# The lattice parameter c of AlGa2SbAs2 (Cm) as a function of share of As replaced by Ge: locating a target value

The aim here is to find the share of As replaced by Ge at which the lattice parameter c of AlGa2SbAs2 (Cm) comes to 5.845 Å, within 0.001 Å. Each step is a PET-MAD-S 1.6 calculation run in UPET. Calculations are available only at 0, 8.33, 12.5 and 25 %, so the answer has to be one of these settings.

At 0 %, the starting point, the result is 5.839 Å. 12.5 % comes next, because the first run sat at an extreme of the range and fell short. It gives 5.847 Å.

A linear estimate based on the last two results gives about 9.4 %. The closest setting available is 8.33 %, and there the result is 5.845 Å. We have thus reached 5.845 Å within the tolerance, and the search finishes here.